The question is at which share of P replaced by As the volume per atom of AlGa2P3 (Cc) reaches 21.5 Å³, within 0.1 Å³. Calculations with PBEsol+D3 in GPAW answer it. Only the settings 0, 16.7, 50, 83.3 and 100 % are available for runs.

Run one is at 100 %. It gives 22.6 Å³.

The opening run used the extreme setting at one end. Its value lay above the target. The remaining candidates all lie on one side of it. Of these, 83.3 % comes next. It yields 22.2 Å³.

A straight line through the two latest points reaches the target at roughly 54 %. The setting 50 % comes closest. The run there gives 21.4 Å³.

The result matches the target of 21.5 Å³ within the tolerance. The search stops after three runs.